# Searching among crystals that contain oxygen for a given formation energy

Task: among 11 crystals that contain oxygen, find one with a formation energy of -2.3931 eV/atom ± 0.0400 eV/atom. Each candidate is calculated separately with PBEsol+D3(BJ) in GPAW.

The mean nearest-neighbour distance of each candidate is known from earlier calculations:

| candidate | mean nearest-neighbour distance (Å) |
|---|---|
| GaInO3 (R32) | 2.0317 |
| AlHO2 (Pnnm) | 1.3841 |
| AlInCu2O4 (P2/m) | 1.8830 |
| Na3Li5O4 (P-43m) | 2.1146 |
| CdSnO2 (I4mm) | 2.1465 |
| Ba2NaBrO6 (Fm-3m) | 2.0682 |
| SrAgO2 (P4/mmm) | 2.2161 |
| KGaSO (Pmm2) | 2.1735 |
| SrCuO2 (P4/mmm) | 2.0984 |
| AlHO2 (Pnma) | 1.3639 |
| Na5Li3O4 (P-43m) | 2.2247 |

In earlier results for crystals that contain oxygen, mean nearest-neighbour distances and formation energies mostly rise together: a larger mean nearest-neighbour distance, a higher formation energy. The selection follows this trend. Starting with SrAgO2, the formation energy comes out at -1.6080 eV/atom. The value exceeds the target, so the next candidate has a smaller mean nearest-neighbour distance. AlHO2 (Pnnm), at 1.3841 Å, gives -2.4037 eV/atom. It meets the target -2.3931 eV/atom, and the search ends with this crystal.